Question for this entry: at which biaxial strain in the (001) plane does the mean nearest-neighbour distance of Sc3AlN4 (I4/mmm) come to 2.143 Å (within 0.001 Å)? I answer it with PBEsol runs in VASP 6.6.1. Runs are possible at -0.5, 0, +0.5 and +1 % and at no other setting.

First setting tried: 0 %. Result: 2.147 Å. That is too high, and one run does not tell me which way to go, so I made a second run at +1 %. It gives 2.138 Å. A straight line through the last two runs reaches the target at about +0.44 %. The nearest setting available is +0.5 %, which gives 2.143 Å. This is within tolerance, so the search ends after three runs.